# Tuning the band gap of BiSb3Te6 (single layer) by biaxial strain in its plane

For BiSb3Te6 (single layer), the biaxial strain in its plane is sought at which the band gap comes to 0.62 eV, with a tolerance of 0.01 eV. Each run uses PBEsol as implemented in GPAW. The available runs are restricted to the settings 0, +0.5, +1 and +1.5 %.

The initial run is made at 0 % and gives 0.72 eV. Because the initial run was made at the extreme setting and its value was too high, the search could continue in one direction only. At +0.5 % the value is 0.67 eV.

A linear estimate from the last two runs places the target near +1.00 %. The closest setting available, +1 %, yields 0.62 eV. The value is within the tolerance of the target, so the search stops here, after three runs in total.